## Finding the strain along [010] under uniaxial stress that sets the volume per atom of Al5Rh (Amm2)

At what strain along [010] under uniaxial stress does the volume per atom of Al5Rh (Amm2) reach 15.4 Å³, to within 0.1 Å³? We answer this with calculations using PBEsol in GPAW. We are restricted to the settings -1.5, 0, +1.5 and +3 %, since runs are possible at these and at no others.

The first run, at 0 %, gives 15.1 Å³. It is known that stretching a crystal usually gives it more volume. With the present result too low, that points us towards +3 %, and the calculation there gives 15.4 Å³. This lies within the tolerance, so we are finished after two runs.